Protocol: the biaxial strain in the (001) plane needed for a target minimum direct gap of ZrO2 (P4_2/nmc)

I want to find the biaxial strain in the (001) plane at which ZrO2 (P4_2/nmc) has a minimum direct gap of 3.73 eV, within 0.03 eV. For this, I run PBEsol calculations in PySCF 2.15.1. The set of settings I can compute is fixed to 0, +1, +2 and +3 %, and no other setting can be checked.

I begin with a run at 0 % and obtain 4.18 eV.

+1 % is my second choice: the first run sat at one end of the available settings and returned a value that was too high, so the remaining options all lie on one side. The run with +1 % gives 3.96 eV.

From a straight line through the last two results, I expect the target near +2.0 %. At +2 %, the nearest setting I can use, the result is 3.73 eV.

This is within the tolerance, so I stop here.